Determination of the biaxial strain in the (010) plane at which Mn5Pd3Pt2 (P2/m) attains a target mean nearest-neighbour distance

The biaxial strain in the (010) plane at which the mean nearest-neighbour distance of Mn5Pd3Pt2 (P2/m) reaches 2.73 Å, within 0.01 Å, was sought by calculations at the SevenNet-0 level with SevenNet 0.13.0. Runs are available at 0, +1.2, +2.4 and +3.6 % only.

A first calculation was made at 0 %, yielding 2.69 Å. So far the result is too low. It is known that stretching a crystal usually moves its atoms apart. Accordingly, +1.2 % is chosen as the next setting, and 2.70 Å is obtained.

The target was approached but not reached. The setting was therefore advanced to +3.6 %, which gave 2.73 Å. This lies within the tolerance, and the search is ended.